The aim here is to find the thickness of a film with (0001) faces at which Li3Ga2 (R-3m) has a density of states near the Fermi level of 0.530 states/eV per atom, within 0.008 states/eV per atom. The density of states near the Fermi level was calculated with LDA in SIESTA. The crystal structures used here had been relaxed beforehand with r2SCAN. Only the settings 4.6, 9.2, 13.8 and 18.4 Å are accessible in these calculations.

The search begins at 18.4 Å, with a result of 0.362 states/eV per atom. Because the first run was made at an extreme setting and its value came out too low, the search can move in one direction only. With 13.8 Å, the result is 0.390 states/eV per atom. The value approached the target without reaching it, so the next run is further along, at 9.2 Å. This yields 0.482 states/eV per atom. This moved toward the target but fell short of it. Going further, to 4.6 Å, gives 0.531 states/eV per atom. That result lies within the tolerance, so the search stops after four runs.